This search looks for a formation energy of -0.26 eV/atom, within 0.06 eV/atom, among 14 crystals that contain cadmium, calculating one candidate at a time with PBE in SIESTA. The mean nearest-neighbour distance of every candidate is known from earlier calculations:

| candidate | mean nearest-neighbour distance (Å) |
|---|---|
| CdAs (rock salt) | 2.843 |
| ZnCdO2 (R-3m) | 2.227 |
| CdAs (NiAs type) | 2.879 |
| Mg2Zn5CdO8 (R3m) | 2.007 |
| GaInCd4O6 (P2/m) | 2.240 |
| Cd3TeSeS (Cc) | 2.618 |
| CdGe2Te3 (P-3m1) | 3.046 |
| Zn4CdO5 (Imm2) | 2.012 |
| Li4Cd2GeSnS8 (Pm) | 2.399 |
| LiLaCdP2 (Pmmm) | 2.680 |
| ZnCdHg2Te4 (I-42m) | 2.742 |
| ZnCdTeSe (P3m1) | 2.624 |
| CaCd9Co2 (P6/mmm) | 2.804 |
| CdHg4Te5 (I-4m2) | 2.848 |

In earlier results for crystals that contain cadmium, those with a larger mean nearest-neighbour distance mostly have a higher formation energy. The choice of candidate follows this trend.

For CdGe2Te3, the first candidate, the formation energy comes out as -0.15 eV/atom. A smaller mean nearest-neighbour distance should lower the result, so CdHg4Te5 (2.848 Å) follows and gives -0.26 eV/atom. This is the crystal the search was looking for.